The search covers 10 crystals of space group Fm-3m. The goal is a shear modulus of 60.0 GPa within 2.0 GPa, calculated for each candidate in turn with PET-OMat-S in UPET 0.3.1. For each candidate we already know the volume per atom from previous calculations, as the table shows.

| candidate | volume per atom (Å³) |
|---|---|
| HfZn3 | 16.3 |
| Cu7W | 12.6 |
| CaAl2GeO6 | 10.5 |
| MnCo6O8 | 10.4 |
| KBaTa2O6 | 13.6 |
| LaNi2PbS6 | 19.0 |
| Sr2FeSeO6 | 12.2 |
| Ba2MnTeO6 | 14.5 |
| Sr2NiWS6 | 20.9 |
| Ta3Nb | 18.3 |

Past results for crystals of space group Fm-3m guide the search. In these crystals a larger volume per atom mostly means a lower shear modulus.

1. The first candidate is LaNi2PbS6, and its shear modulus comes out as 11.8 GPa.
2. To raise the value, you take Cu7W, with a smaller volume per atom (12.6 Å³), and obtain 40.9 GPa.
3. The value is too low. Next is MnCo6O8, whose volume per atom of 10.4 Å³ is smaller, and the result is 61.4 GPa.

The value is close enough to 60.0 GPa, so this crystal is the answer.